This search runs through 15 point defects in crystals that contain aluminium to find a change in volume per atom of 0.47 %, allowing 0.10 %. Calculations with GFN1-xTB in tblite 0.8.0 are done for one crystal at a time.

Values of the distance to the site's neighbours from earlier calculations are given below for all candidates.

```
candidate      crystal structure                      defect  mean distance to neighbours (Å)
GaAlP2                      P3m1  In-doped, cell of 36 atoms                           2.6156
Al2InAsP2                   P3m1  Mg-doped, cell of 24 atoms                           2.4829
AlGa2InAs4                   R3m  Hg-doped, cell of 48 atoms                           2.6858
AlIn4As2P3                   R3m                     11.1% C                           2.2028
AlGa4As5                    Imm2  Sn-doped, cell of 30 atoms                           2.6968
Al2GaAs3                    Imm2  Cd-doped, cell of 30 atoms                           2.6842
Al3Ga4As7                     Cm  Te-doped, cell of 28 atoms                           2.6584
Al3Ga3SbAs3P2               P31m  Si-doped, cell of 36 atoms                           2.3780
Al5GaP6                       Pm  As-doped, cell of 24 atoms                           2.4508
AlGaIn2P4                   P3m1  Si-doped, cell of 32 atoms                           2.3209
AlGaIn3P5                    R3m  Sb-doped, cell of 40 atoms                           2.6160
AlGa3As3P                   Amm2                    16.7% Cd                           2.6205
Al2Ga3InP6                  P3m1                    11.1% Si                           2.2821
Al3Ga3SbAs5                 P3m1                    16.7% Ge                           2.4863
GaAlAs2                       Cm                    16.7% Ge                           2.5995
```

Previous results for point defects in crystals that contain aluminium relate the two properties. Those with a larger distance to the site's neighbours mostly have a larger change in volume per atom, and this directs the choice. AlIn4As2P3 with 11.1% C is calculated first and gives a change in volume per atom of −2.45 %. The value lies below the target. Next comes GaAlAs2 with 16.7% Ge, which has a larger distance to the site's neighbours, namely 2.5995 Å, and gives 0.51 %. This crystal is the one sought, and the search ends.